For BeO (P4_2/mnm), we need the biaxial strain in the (110) plane at which its minimum direct gap comes to 6.2 eV within 0.1 eV. We find it with PBEsol runs in VASP. Runs can only be done at 0, +1.5, +3 and +4.5 %.

Starting at 0 %, the calculation yields 7.1 eV. Because the first run already sat at one end of the range and came out too high, the search can only move to one side. With +1.5 %, the result is 6.8 eV.

Next, a linear estimate: about +4.5 %. The nearest available setting is +4.5 %, and it gives 6.2 eV. That is close enough to the target of 6.2 eV, and the search stops here.